The biaxial strain in the (0001) plane at which the density of states near the Fermi level of ZrMoTeSe3 (P3m1) equals 0.422 states/eV per atom, to within 0.006 states/eV per atom, is found by calculations in CP2K with optB88-vdW. Admissible settings: -2.4, -1.6, -0.8 and 0 %. No intermediate values can be computed.

The search begins at 0 %, where the value is 0.398 states/eV per atom. The first run lies at a limit of the range, and its result is too low. Only one direction is left. The run at -0.8 % gives 0.423 states/eV per atom. The result lies within the tolerance, and the search stops here, after two runs. The interpolated setting for exactly 0.422 states/eV per atom is about -0.768 %.